Searching crystals that contain tantalum for a given density of states near the Fermi level

Which of these 10 crystals that contain tantalum reaches a density of states near the Fermi level of 0.26 states/eV per atom, within 0.03 states/eV per atom? We find out by running LAK in VASP 6.6.1 on one candidate after another. For the structures, we relied on a prior relaxation with PBEsol. Each candidate's mean atomic mass is known in advance, and the table lists it.

```
candidate,structure,mean atomic mass (u)
TaAl,C2/m,104.0
TiTaSi2Ge2,C2,71.7
TaMoN2,P-3m1,76.2
TaAs,wurtzite,127.9
Zr3Ta2Al,R32,110.4
Ta2Nb2VN5,C2/m,66.9
LaTaGe2O6,P4/mmm,56.1
SrTaP2Br,Ima2,82.1
TaRuWMo,F-43m,140.5
Ta2W2CN3,Cm,98.0
```

Among crystals that contain tantalum, a higher mean atomic mass mostly goes with a higher density of states near the Fermi level, according to earlier results. That helps us pick the next candidate.

Our first calculation, for TaAs, gives 1.10 states/eV per atom.

The value is too high. Going to a lower mean atomic mass, the next candidate is LaTaGe2O6 at 56.1 u, giving 0.25 states/eV per atom.

This crystal meets the target, and we stop after two runs.